For GaCuSe2 (I-42d), the mean nearest-neighbour distance is to be brought to 2.4103 Å, within 0.0005 Å, by varying the biaxial strain in the (100) plane. Calculations with r2SCAN in the unnamed code supply the values. No setting other than -0.5, 0, +0.5 and +1 % is available for a run.

A first calculation at 0 % yields 2.4139 Å. It is established that stretching a crystal usually moves its atoms apart. With the value so far too high, the search continues at -0.5 %. The result is 2.4106 Å. The target was 2.4103 Å. This result is within the tolerance, so no further run is needed.